This section describes a search for the biaxial strain in the (0001) plane that brings the Fermi velocity of NbSe2 (CdI2 type) to 5.12 ×10⁵ m/s, within a tolerance of 0.03 ×10⁵ m/s. All runs used rev-vdW-DF2 in CP2K 2026.2. The setting can take only the values -3, -2, -1 and 0 %, and no other values were available for the calculations.

The first run, at 0 %, gives 4.68 ×10⁵ m/s.

Because the first run was made at an extreme setting and its value came out too low, the search can move in one direction only. With -1 %, the result is 4.93 ×10⁵ m/s.

Fitting a straight line to the last two points gives an estimate of about -1.8 %. The next run is at the nearest available setting, -2 %, and gives 5.12 ×10⁵ m/s.

This is within the tolerance of the target, and the search ends here.

Each run mentioned in the text appears in the table below, arranged in the order of calculation.

```
strain (%)  mean Fermi velocity (×10⁵ m/s)
0                                     4.68
-1                                    4.93
-2                                    5.12
```